For Ge2SnN4 (R3m), the goal is a minimum direct gap of 0.98 eV within 0.01 eV, and PBEsol calculations in Quantum ESPRESSO are used to find the shear strain between [1-100] and [11-20] that achieves it. Because the runs could be performed only at 0, +1.2, +2.4 and +3.6 %, the search for the wanted value is restricted to these settings.

At 0 %, the initial run gives 1.02 eV.

With the first run at a limit of the range and its value too high, the search could move in one direction only. It turned next to +1.2 %, and the result was 1.01 eV.

Since the last change was in the right direction but too small, we go further to +2.4 % and obtain 0.98 eV.

That is close enough to the target of 0.98 eV, and the search is complete after three runs.